# Picking a crystal by its density of states near the Fermi level: a look at crystals that contain tantalum

We are looking for a crystal with a density of states near the Fermi level of 0.55 states/eV per atom, within 0.04 states/eV per atom, among 13 crystals that contain tantalum. The density of states near the Fermi level of each candidate is calculated with PBE in VASP 6.6.1, one by one.

Previous calculations provide a starting point: the mean nearest-neighbour distance of each candidate, shown here.

```
candidate            mean nearest-neighbour distance (Å)
HfTaSi2 (Pmmn)                                     2.634
Ta3Ag (Cu3Au type)                                 2.941
BaTaAl4Au4 (P4mm)                                  2.665
Hf2Ta (cubic Laves)                                2.977
TaAuPb2O6 (Fm-3m)                                  2.193
Ba2TaNbO6 (P4/mmm)                                 2.216
TaRe2Mo (P2/m)                                     2.717
TaMoO4 (Cmmm)                                      2.029
ZrTaCN (P3m1)                                      2.243
Ta3NbIr4 (I4/mmm)                                  2.809
Sr2LaTaP4 (C2/m)                                   2.746
TaNb2WC4 (R3m)                                     2.214
Ta2C (CdI2 type)                                   2.197
```

Past results for crystals that contain tantalum point the way, since a larger mean nearest-neighbour distance in these crystals has mostly come with a higher density of states near the Fermi level.

The search begins with Ta3Ag, giving 1.21 states/eV per atom. The value lies above the target. A crystal with a smaller mean nearest-neighbour distance should help, so HfTaSi2 (2.634 Å) is next, giving 0.41 states/eV per atom. A linear estimate from the last two results points to a mean nearest-neighbour distance near 2.688 Å. Of those still untested, BaTaAl4Au4 is closest at 2.665 Å, and it comes out at 0.52 states/eV per atom. So this is the crystal we set out to find, and it took three runs to get there.